Screening crystals that contain antimony by volume per atom

Candidates from a set of 9 crystals that contain antimony are calculated one at a time with r2SCAN+D3(BJ) in VASP 6.6.1, until one shows a volume per atom of 28.6 Å³ within 0.5 Å³.

The following table gives the mean atomic mass of each candidate, available before the search.

```
candidate	structure	mean atomic mass (u)
AlGa4SbAs4	I-4m2	72.7
ScSbTe2Se	R3m	100.2
Bi3SbS8	Cm	83.8
SbS2	C2/m	62.0
Bi3SbTeSe3S2	Cm	117.7
AuSbF4	Cmmm	65.8
SbAs	R3m	98.3
BiSbTe2Se	Pm	133.0
AlB4Sb2N3	Cm	35.6
```

The choice follows a trend from earlier results for crystals that contain antimony: those with a higher mean atomic mass mostly show a larger volume per atom.

A first calculation for Bi3SbS8 gives 23.9 Å³. Since the result is too low, the next candidate has a higher mean atomic mass. For Bi3SbTeSe3S2 (117.7 u), we obtain 28.5 Å³. With this result, the search finds the crystal that matches the target of 28.6 Å³.